Using PBEsol in VASP, we look for the biaxial strain in the (100) plane that brings the density of Fe3Ni2 (C2/m) to 8.83 g/cm³, within 0.02 g/cm³. You may choose only among -2.4, -1.2, 0, +1.2 and +2.4 %, since no other settings can be run.

As a starting point, we take 0 %. The result is 8.68 g/cm³. At this point the value is too low. It is known that stretching a crystal usually lowers its density, so the search moves to -1.2 %. The result there is 8.75 g/cm³. The last two runs define a straight line, which crosses the target at about -2.6 %. At -2.4 %, the nearest available setting, the result is 8.83 g/cm³. This is within the tolerance, so the search ends after three runs.